Searching films that contain niobium for a given ionisation energy

The aim is to find, among 9 films that contain niobium, one with an ionisation energy of 4.1 eV, within 0.1 eV. Candidates are calculated one by one with r2SCAN+D3(BJ)-ATM in the unnamed code. From earlier calculations, the mean nearest-neighbour distance is known for every candidate:

| candidate | crystal structure | film | mean nearest-neighbour distance (Å) |
|---|---|---|---|
| NbGaO4(001) | P2/c | 9.9 Å | 1.8832 |
| Sc2TaNbO8(010) | Cmmm | 3.5 Å | 2.0049 |
| Na2Nb2SO5(10-11) | – | 9 Å, S at the surface | 2.0129 |
| NbVO5(010) | Cm | 7.4 Å | 1.7266 |
| Nb2AsP(010) | Pc | 19.1 Å | 2.5302 |
| YNbO4(010) | C2/c | 16.4 Å | 1.9354 |
| NaNbO3(10-11) | – | 9 Å, O at the surface | 1.9521 |
| Na2Nb2SeO5(10-11) | – | 9 Å, Se at the surface | 2.0287 |
| Nb2Se3(010) | P2_1/m | 5.2 Å | 2.5215 |

In earlier results for films that contain niobium, mean nearest-neighbour distance and ionisation energy mostly move in opposite directions. A candidate with a larger mean nearest-neighbour distance is therefore expected to have a lower ionisation energy.

Starting with Na2Nb2SO5(10-11) gives 6.7 eV. Too high. Next comes Nb2AsP(010), with a larger mean nearest-neighbour distance of 2.5302 Å. Result: 4.1 eV. That matches 4.1 eV within the tolerance. The search stops after two runs.